Finding the pressure at which In5Sb3As2 (R3m) reaches a target mean nearest-neighbour distance

The aim is the pressure at which In5Sb3As2 (R3m) has a mean nearest-neighbour distance of 2.746 Å, to within 0.002 Å. Calculations use PBE in VASP. Only the settings 0, 0.5, 1 and 2 GPa are available for calculation, and no values in between can be run.

The first run, at 2 GPa, gives 2.728 Å.

It is known that pressure usually brings the atoms closer together. Because the current value is too low, the next run used 1 GPa and obtained 2.745 Å. That result is within the tolerance, and the search stops after two runs.